### Determination of the biaxial strain in the (001) plane at which Ba2TiSnO6 (P4/mmm) attains a prescribed band gap

Runs at different values of the biaxial strain in the (001) plane were performed with LDA in SIESTA in order to bring the band gap of Ba2TiSnO6 (P4/mmm) to 2.463 eV, within 0.020 eV. Runs can be carried out at -2.25, -1.5, -0.75 and 0 % and at no other settings.

Starting at 0 %, the calculation yields 2.349 eV.

Since the value at the extreme setting used first was too low, the search was continued on the only remaining side, with -0.75 %. A value of 2.467 eV was obtained.

The result therefore agrees with the target of 2.463 eV within the tolerance, so no further runs were made. In total, two runs were required.